Finding a crystal with a given minimum direct gap among crystals of three elements

The aim is to find which of 13 crystals of three elements has a minimum direct gap of 1.271 eV, within 0.090 eV. The minimum direct gap is calculated with r2SCAN in the unnamed plane-wave code, one candidate at a time. The crystal structures used here had been relaxed beforehand with PBE.

For all candidates, the mean atomic mass is known in advance, as shown below.

| candidate | structure | mean atomic mass (u) |
|---|---|---|
| Ga3InP4 | P3m1 | 56.0 |
| Ga4GeS8 | C2/m | 46.8 |
| Si3Ge3N8 | Imm2 | 29.6 |
| Zn3TeS2 | P3m1 | 64.6 |
| ScGa2N3 | P6_3mc | 37.7 |
| TiWO5 | Pmma | 44.5 |
| AlBiO3 | R3m | 56.8 |
| ScGa5N6 | P3m1 | 39.8 |
| AlIn2Sb3 | P3m1 | 103.7 |
| K5LiS6 | Amm2 | 32.9 |
| TaVO5 | I4mm | 44.6 |
| Zn6CdO7 | C2/m | 44.0 |
| Si4PbC5 | R3m | 38.0 |

The search is guided by a trend seen in earlier results for crystals of three elements, where a higher mean atomic mass mostly comes with a smaller minimum direct gap.

1. The first candidate is Ga3InP4, and its minimum direct gap comes out as 1.165 eV.
2. As the result falls short of the target, we turn to a crystal with a lower mean atomic mass, namely Ga4GeS8 (46.8 u), which yields 1.118 eV.
3. Against the rule of thumb, Ga4GeS8 gave a value further from the target. The mean atomic mass alone does not decide the outcome, and the search goes on. Since the last result is too low, Zn6CdO7 is chosen next for its lower mean atomic mass of 44.0 u. The calculation gives 1.211 eV.

Its result matches the target of 1.271 eV within the tolerance, so the search stops after three runs with this crystal.